Among 8 crystals that contain gallium, the one with an elastic constant C11 of 343.85 GPa, within 10.00 GPa, is sought. The elastic constant C11 is calculated for one candidate at a time with MACE-MPA-0+D3(BJ) in MACE.

The following table lists the mean nearest-neighbour distance of the candidates as determined in earlier calculations.

| candidate | mean nearest-neighbour distance (Å) |
|---|---|
| AlGaSeS (P3m1) | 2.391 |
| Ga5BN6 (R3) | 1.785 |
| AlGaCu2O4 (P-3m1) | 1.887 |
| Al5GaN6 (P3m1) | 1.897 |
| ScGa5N6 (R3) | 1.952 |
| NbGaO4 (P-4m2) | 1.940 |
| Ga2SeS (P-6m2) | 2.404 |
| Ga4InP5 (R3m) | 2.376 |

For crystals that contain gallium, a larger mean nearest-neighbour distance has been found in earlier results to go mostly with a lower elastic constant C11, and the selection was guided accordingly. The first candidate is Al5GaN6, for which an elastic constant C11 of 362.06 GPa is obtained. As the value exceeds the target, a candidate with a larger mean nearest-neighbour distance is chosen, namely NbGaO4 (1.940 Å), which yields 341.77 GPa. This crystal is thus the one sought, and no further candidates were calculated. In total, two runs were made.